## A search over crystals that contain sulfur for a target volume per atom

Take 11 crystals that contain sulfur. We look for a volume per atom of 26.69 Å³, with a tolerance of 0.40 Å³. We calculate one crystal after another with BLYP+D3(BJ) in VASP 6.6.1.

Each candidate comes with a known mean atomic mass. The table shows these values.

<table>
<tr><th>candidate</th><th>structure</th><th>mean atomic mass (u)</th></tr>
<tr><td>EuS</td><td>rock salt</td><td>92.0</td></tr>
<tr><td>MoS2</td><td>R3m</td><td>53.4</td></tr>
<tr><td>PbS</td><td>WC type</td><td>119.6</td></tr>
<tr><td>MgS</td><td>zinc blende</td><td>28.2</td></tr>
<tr><td>CdS</td><td>rock salt</td><td>72.2</td></tr>
<tr><td>VS2</td><td>CdI2 type</td><td>38.4</td></tr>
<tr><td>MgS</td><td>rock salt</td><td>28.2</td></tr>
<tr><td>BaS</td><td>rock salt</td><td>84.7</td></tr>
<tr><td>ZnS</td><td>wurtzite</td><td>48.7</td></tr>
<tr><td>PbS</td><td>R3m</td><td>119.6</td></tr>
<tr><td>BiS</td><td>CsCl type</td><td>120.5</td></tr>
</table>

We can lean on earlier results for crystals that contain sulfur. In those, the volume per atom is mostly larger where the mean atomic mass is higher. So we pick candidates with that in mind.

We calculate VS2 first and get 16.02 Å³. We fell short. So we pick PbS (R3m), which has a higher mean atomic mass of 119.6 u. The result is 26.67 Å³. That is close enough to the target. This crystal is the one, and it took two runs to find.